My aim was to find the pressure for which the volume per atom of PbSe (rock salt) comes to 28.00 Å³ with an accuracy of 0.05 Å³. I did this with PBEsol in VASP 6.6.1. The settings available to me were 0, 0.5, 1 and 1.5 GPa, and no others.

The first calculation was at 0 GPa, and the result was 28.41 Å³. The value so far was too high. Since pressure lowers the volume per atom, I moved to 1 GPa, which gave 27.91 Å³. Between 0 GPa and 1 GPa the result passes the target, so I ran 0.5 GPa next. This gave 28.15 Å³. So the search ended here. The settings 0.5 GPa and 1 GPa are next to each other, and their results bracket 28.00 Å³ without either being close enough. I report 1 GPa as the closest, with 27.91 Å³. Drawing a straight line between the two results, I estimate that the target would be reached at about 0.81 GPa.